Which of 10 crystals of space group P31m has a mean nearest-neighbour distance of 2.0087 Å, within 0.0200 Å? The mean nearest-neighbour distance is calculated with LDA in CP2K, one candidate at a time. The table below gives the known mean atomic mass of each candidate.

| candidate | mean atomic mass (u) |
|---|---|
| Al2Ga3InAs3N3 | 53.7 |
| AlGa5N6 | 38.3 |
| AlGa5As6 | 68.8 |
| Al2GaIn9N12 | 55.2 |
| ScAl5N6 | 22.0 |
| AlGa5P6 | 46.8 |
| AlGa5Sb6 | 92.2 |
| Al5GaN6 | 24.1 |
| Al6As2PN3 | 32.1 |
| Al6AsP2N3 | 28.4 |

For crystals of space group P31m, earlier data suggest the mean atomic mass and the mean nearest-neighbour distance mostly rise together: a higher mean atomic mass usually means a larger mean nearest-neighbour distance. This steers the search.

We start with Al2GaIn9N12. Its mean nearest-neighbour distance comes out at 2.0432 Å. Above target. Next is Al2Ga3InAs3N3, chosen for its lower mean atomic mass (53.7 u), and it gives 2.0857 Å. Here the rule of thumb fails: Al2Ga3InAs3N3 lands further from the target. Mean atomic mass is clearly only part of the picture. The search continues. Since the result is too high, AlGa5P6 follows, its mean atomic mass being lower at 46.8 u. It gives 2.3382 Å. Against the rule of thumb, AlGa5P6 took the result further from the target. Clearly mean atomic mass is not the whole story, and we continue. To bring the value down toward the target, a crystal with a lower mean atomic mass is chosen next: ScAl5N6, at 22.0 u, which gives 1.8834 Å. By a straight line through the two latest points, the target corresponds to a mean atomic mass of about 28.8 u. We pick Al6AsP2N3, at 28.4 u, and get 2.0143 Å. This crystal fits the target, and the search ends here.